### Search for the pressure that gives Si3SnO8 (C2/m) a target mean nearest-neighbour distance

The question is at which pressure the mean nearest-neighbour distance of Si3SnO8 (C2/m) reaches 1.803 Å, within 0.001 Å. Calculations with rigid-ion Morse in LAMMPS answer it. Runs are possible only at the following settings: 0, 3, 6 and 9 GPa.

The search starts at 0 GPa. The result is 1.810 Å. The current value is too high. It is known that pressure usually brings the atoms closer together. The next setting is chosen on that basis. The run uses 3 GPa. It gives 1.804 Å. The target of 1.803 Å is met within the tolerance. The search stops here.